Locating a desired value of elastic constant C44 among crystals of the CsCl type that contain palladium

Which of 10 crystals of the CsCl type that contain palladium comes to an elastic constant C44 of 28.82 GPa, within 1.00 GPa, was determined through successive PET-OMAD-S calculations in UPET, one candidate per run. For each candidate, the volume per atom had already been calculated. These values are as follows.

```
candidate  volume per atom (Å³)
CdPd                     16.550
CaPd                     20.841
AlPd                     14.077
InPd                     17.129
MgPd                     15.536
BePd                     10.956
LiPd                     12.688
ScPd                     17.403
CuPd                     12.985
GaPd                     14.358
```

Earlier results for crystals of the CsCl type that contain palladium show that those with a larger volume per atom mostly have a lower elastic constant C44, and this trend guided the choice.

For InPd, the first crystal calculated, the elastic constant C44 is 57.46 GPa. This is too high, so a crystal with a larger volume per atom is taken next: CaPd, with a volume per atom of 20.841 Å³. It gives 29.01 GPa. This crystal is therefore the one that was sought, and the search ended there.